**Determination of the biaxial strain in the (100) plane yielding a specified volume per atom for MgZn4O5 (Cm)**

For MgZn4O5 (Cm), the biaxial strain in the (100) plane that brings the volume per atom to 12.564 Å³ within 0.020 Å³ was sought through calculations with PBE in VASP 6.6.1. Results can be obtained at -2, -1, 0, +1 and +2 %, and at no other settings.

The search was begun at 0 %, where 12.344 Å³ was obtained.

Because stretching a crystal usually gives it more volume, a value that is too low indicates on which side the next setting should lie. Accordingly, +1 % was tried, with a result of 12.460 Å³.

According to a straight line through the two latest results, the target lies at about +1.9 %. At +2 %, the nearest possible setting, 12.575 Å³ was obtained.

The target of 12.564 Å³ was thus met within the tolerance, and no further runs were made.